Goal: find, among 14 crystals that contain strontium, one with an elastic constant C11 of 194 GPa (±10 GPa). Each candidate is calculated in turn with PBEsol in VASP 6.6.1.

Each candidate's formation energy, from earlier calculations:

| candidate | formation energy (eV/atom) |
|---|---|
| SrSnO3 (cubic perovskite) | -2.31 |
| SrSnP (P4/nmm) | -0.77 |
| SrCaTi2O6 (P4/mmm) | -3.25 |
| BaSrCdAs2 (P3m1) | -0.81 |
| Sr3NiO4 (Pm-3m) | -2.03 |
| K5Sr2As3 (I4/mmm) | -0.57 |
| K4SrSe2I2 (P4/mmm) | -1.30 |
| BaSrNb2O6 (Fm-3m) | -2.99 |
| Sr3LiAsO6 (R-3c) | -2.47 |
| Sr3V2O8 (R-3m) | -2.95 |
| SrTaO3 (cubic perovskite) | -2.98 |
| Sr2AsBr (R-3m) | -1.64 |
| SrCaSn2O6 (Fm-3m) | -2.25 |
| SrGa3Pt (I4mm) | -0.68 |

Earlier results for crystals that contain strontium show that a higher formation energy mostly goes with a lower elastic constant C11, which guides the choice here.

1. First candidate SrSnP, result 74 GPa.
2. As the value fell short of the target, Sr2AsBr, whose formation energy is lower at -1.64 eV/atom, was calculated next and gave 62 GPa.
3. The result of Sr2AsBr moved away from the target, so the formation energy is only part of the picture. As the value fell short of the target, Sr3LiAsO6, whose formation energy is lower at -2.47 eV/atom, was calculated next and gave 213 GPa.
4. Linear estimate: the target sits at a formation energy near -2.37 eV/atom. Of the remaining candidates, SrSnO3 (-2.31 eV/atom) is closest, giving 307 GPa.
5. SrSnO3 breaks the rule of thumb and moves away from the target. The formation energy isn't everything. Since the value is too high, the next candidate is Sr3NiO4, whose formation energy is higher (-2.03 eV/atom). Result: 189 GPa.

189 GPa for Sr3NiO4 is close enough to 194 GPa. That took five runs.